Among 12 crystals of space group P3m1 that contain phosphorus, one with a minimum optical phonon frequency of 66.96 cm⁻¹, within 4.00 cm⁻¹, was sought. Candidates were calculated one after another with r2SCAN, using the unnamed plane-wave code. The mean nearest-neighbour distance of each candidate, known from earlier calculations, was as follows.

\begin{tabular}{lr}
\hline
candidate & mean nearest-neighbour distance (Å) \\
\hline
AlIn3P4 & 2.482 \\
Al3PN2 & 1.965 \\
Al6SbAs4P & 2.459 \\
InBPN & 1.820 \\
Al6Sb2AsP3 & 2.436 \\
Al2InP3 & 2.393 \\
GaAlP2 & 2.364 \\
GaB2P3 & 2.024 \\
MgGePN & 2.016 \\
Ga4SbAs2P & 2.450 \\
In3AsP2 & 2.571 \\
Al6Sb3As2P & 2.512 \\
\hline
\end{tabular}

The search was guided by a trend seen earlier for crystals of space group P3m1 that contain phosphorus: where the mean nearest-neighbour distance was larger, the minimum optical phonon frequency was mostly lower.

1. For the first candidate, InBPN, the result was 134.69 cm⁻¹.
2. To bring the value down, GaAlP2 was calculated next, its mean nearest-neighbour distance being 2.364 Å and thus larger. The result was 96.78 cm⁻¹.
3. Since the value exceeded the target, the next candidate was In3AsP2, with a larger mean nearest-neighbour distance of 2.571 Å. Its result was 44.65 cm⁻¹.
4. Drawing a straight line through the previous two results pointed to a mean nearest-neighbour distance of about 2.482 Å. Among those left, AlIn3P4 (2.482 Å) was closest. Its result was 47.58 cm⁻¹.
5. To raise the value, Al2InP3 was calculated next, its mean nearest-neighbour distance being 2.393 Å and thus smaller. The result was 68.83 cm⁻¹.

This crystal matched the target of 66.96 cm⁻¹, and the search was ended after five runs.